**Screening of point defects in crystals that contain tungsten for a target change in volume per atom**

The question is which of 11 point defects in crystals that contain tungsten has a change in volume per atom of -0.56 %, within 0.10 %. The change in volume per atom is calculated for one candidate at a time with PET-OMat-S+D3(BJ) in UPET 0.3.1. The distance to the site's neighbours of each candidate is known from earlier calculations and is listed in the following table.

| candidate | crystal structure | defect | mean distance to neighbours (Å) |
|---|---|---|---|
| W2Mo2Se7S | Cm | I-doped, cell of 24 atoms | 2.718 |
| HfWO5 | Cc | Nb-doped, cell of 28 atoms | 2.026 |
| W3MoSe6S2 | P3m1 | I-doped, cell of 36 atoms | 2.755 |
| W3MoSe3S5 | Cm | As-doped, cell of 24 atoms | 2.566 |
| WMoSe3S | P3m1 | P-doped, cell of 24 atoms | 2.458 |
| W2Mo2Se3S5 | P3m1 | Br-doped, cell of 36 atoms | 2.589 |
| W2Mo2SeS7 | Cm | Cl-doped, cell of 24 atoms | 2.470 |
| WMoTe2Se2 | P3m1 | Nb-doped, cell of 24 atoms | 2.670 |
| W4Te3Se5 | P3m1 | Bi-doped, cell of 36 atoms | 2.853 |
| W4Se5S3 | P3m1 | 16.7% As | 2.601 |
| W4Te2SeS5 | Cm | 12.5% Ta | 2.474 |

The selection relies on a trend found earlier for point defects in crystals that contain tungsten: a larger distance to the site's neighbours mostly accompanies a larger change in volume per atom.

The search begins with P-doped WMoSe3S. Its change in volume per atom is -1.01 %. Since the value is too low, the search moves to a larger distance to the site's neighbours and takes As-doped W3MoSe3S5 (2.566 Å), which yields -0.57 %. This is the crystal that was looked for, and the search stops here.